Among 12 crystals of three elements, one with a band gap of 2.1 eV, within 0.2 eV, was sought. The band gap was calculated for one candidate at a time with VASP 6.6.1 at the PBEsol level.

The candidates are listed below together with their volume per atom, taken from earlier calculations.

| candidate | volume per atom (Å³) |
|---|---|
| YCuCl4 (I-4) | 21.84 |
| Sn2PbSb4 (P1) | 30.09 |
| NaSrCl3 (Pna2_1) | 26.51 |
| Al3InN4 (Pm) | 11.61 |
| CaH2O2 (P-3m1) | 10.38 |
| K4InP2 (R-3m) | 36.37 |
| GaIn3P4 (P-43m) | 24.00 |
| Mg3Zn5O8 (Cm) | 11.86 |
| BiClO (P4/nmm) | 18.48 |
| CsPbBr3 (cubic perovskite) | 40.69 |
| HfSiO4 (I4_1/amd) | 10.68 |
| NaHF2 (C2/m) | 11.97 |

Since, for crystals of three elements, a larger volume per atom has mostly been accompanied by a smaller band gap in earlier results, candidates are chosen with this in view. For Sn2PbSb4, calculated first, the result was 0.0 eV. The value falls short of the target. Accordingly, BiClO, whose volume per atom is smaller at 18.48 Å³, was calculated next and yielded 2.6 eV. A linear estimate from the last two results placed the target at a volume per atom of about 20.71 Å³. The nearest candidate left was YCuCl4 (21.84 Å³), which gave 2.0 eV. This crystal is therefore the one that was sought, and the search is ended.